At which biaxial strain in the (0001) plane does the in-plane stress of MgSe (wurtzite) reach -0.9 GPa, within 0.2 GPa? We answer this with PBEsol calculations in VASP 6.6.1. We can only run the calculation at the following settings: -2, -1, +1 and +2 %.

We begin with +1 %, which gives 0.7 GPa. So far the result is too high. We know that more stretching needs more tensile stress, and this tells us which side to move to. The next setting is -2 %, and it gives -1.6 GPa. From the last two runs, a straight line suggests -1.1 %. We take the nearest available setting, -1 %, and obtain -0.8 GPa. This is close enough to -0.9 GPa, so the search is complete after three runs.